There are 15 point defects in crystals that contain indium to choose from. We want one with a change in volume per atom of −1.70 %, give or take 0.10 %. We calculate one candidate at a time with PBE+D3(BJ) in the unnamed code. Earlier calculations give the distance to the site's neighbours for each candidate. They are listed in the table below.

```
candidate    crystal structure                                                            defect  mean distance to neighbours (Å)
Ga3InSe3S                 P3m1                                        Sn-doped, cell of 32 atoms                           2.6924
GaIn3S4                   P3m1                                        Sn-doped, cell of 32 atoms                           2.6294
Ga3InS4                   P3m1                                        Pb-doped, cell of 32 atoms                           2.6881
Ga3InSe4                  P3m1                                        Te-doped, cell of 32 atoms                           2.7812
Ga3InTeSe3                P3m1                                         S-doped, cell of 32 atoms                           2.4205
GaIn2Se3                    P1                                        Cd-doped, cell of 36 atoms                           2.6707
InSbTe2S                   R3m                                         P-doped, cell of 35 atoms                           2.8334
In4Se3S                   P3m1                                         I-doped, cell of 32 atoms                           2.9781
Ga3InSe2S2                P3m1                                        Pb-doped, cell of 32 atoms                           2.7037
AlGaIn2Se3S               P3m1                                        Ge-doped, cell of 32 atoms                           2.5886
InSe                       R3m                                         S-doped, cell of 28 atoms                           2.5503
In4TeSe2S                 P3m1                                         P-doped, cell of 32 atoms                           2.5442
Ga2In2TeSe3                 Cm  P-doped, +1% biaxial strain in the (100) plane, cell of 32 atoms                           2.4428
GaIn3Te2Se2               P3m1                                                          16.7% Si                           2.5762
GaInSe2                     Pm                                        Cd-doped, cell of 32 atoms                           2.6626
```

For point defects in crystals that contain indium, earlier results show that the distance to the site's neighbours and the change in volume per atom mostly rise together. So a larger distance to the site's neighbours points to a larger change in volume per atom. I chose candidates with this in mind.

First we calculate Sn-doped GaIn3S4. It gives −0.01 %. The value is too high, so the next crystal needs a smaller distance to the site's neighbours. We try P-doped Ga2In2TeSe3 (2.4428 Å) and get −1.67 %. The value is close enough to −1.70 %. This crystal is the answer.